Calculations with PBEsol in VASP were made for one candidate after another, to find among 12 crystals that contain gallium one with a bulk modulus of 249 GPa within 6 GPa. Values of the formation energy, taken from earlier calculations, were available for all candidates and are listed below.

```
candidate            formation energy (eV/atom)
GaNi3 (Cu3Au type)                        -0.32
BaMgGa3 (I-4m2)                           -0.42
Ga2PN (Pmn2_1)                            -0.30
LuGaIn2O6 (P-6m2)                         -2.14
Sc3Ga5N8 (I-4m2)                          -0.95
TaGaO4 (I4_1/amd)                         -2.44
GaCu2BS4 (I-42m)                          -0.48
Al3GaSb2As2 (P-4m2)                       -0.24
GaIn5As3P3 (P3m1)                         -0.20
GaSb (rock salt)                           0.03
Al3GaSbAs3 (R3m)                          -0.30
ScGaIn4N6 (C2/m)                          -0.24
```

Among crystals that contain gallium, a higher formation energy had mostly gone with a lower bulk modulus in earlier results, and the candidates were chosen accordingly.

The search started with GaSb, for which the result was 65 GPa. The value lay below the target. LuGaIn2O6, with a lower formation energy of -2.14 eV/atom, was calculated next and gave 163 GPa. Since the value was below the target, the search moved to a lower formation energy with TaGaO4, at -2.44 eV/atom, which gave 248 GPa. This crystal was the one sought, and no further candidates were examined.